To find the pressure that brings the lattice parameter a of Li2TaNbO6 (R3) to 5.204 Å (tolerance 0.006 Å), we ran a series of PET-OMat-S calculations in UPET. Within this study, runs can be made at 0, 2.5, 5, 7.5 and 10 GPa and at no other setting.

The first run, at 0 GPa, gives 5.265 Å. At this stage the result was too high. It is known that pressure usually shortens the lattice parameters, so 5 GPa was chosen next, giving 5.202 Å. No further settings were tried, as this value falls within the tolerance. The search thus required two runs.